# Finding the thickness of a hydrogen-capped film with (110) faces that gives SiC (zinc blende) a wanted minimum direct gap

Question: what thickness of a hydrogen-capped film with (110) faces gives SiC (zinc blende) a minimum direct gap of 2.78 eV, within 0.04 eV? Runs at several settings with HSE06 in VASP 6.6.1 answer it. These values rest on structures relaxed earlier with PBE. Only the following settings can be run: 6.2, 9.3, 12.4 and 15.5 Å.

A first calculation at 15.5 Å gives 2.63 eV. Next run: 9.3 Å, which gives 2.98 eV. It was chosen because the first run used a setting at one end of the range and gave too low a value, so all remaining candidates lie on one side. The target lies between the results at 9.3 Å and 15.5 Å, so the next run is at 12.4 Å, between them. It gives 2.76 eV. With this, the target 2.78 eV is met within the tolerance. The search is complete.